For Ca3SiO (Imma), the question is which biaxial strain in the (001) plane yields a density of 2.584 g/cm³, within 0.008 g/cm³. The answer is sought through PBE calculations performed with VASP 6.6.1. The admissible settings are limited to -2, -1, 0, +1 and +2 %.

The search begins at +1 %, which gives 2.544 g/cm³. At this stage the result is too low. It is known that stretching a crystal usually lowers its density. The search therefore moves to −1 %, where the value is 2.622 g/cm³. On a linear estimate from the last two runs, about 0.0 % is required. The run at 0 %, closest to this, gives 2.583 g/cm³. This lies within the tolerance, and the search ends here.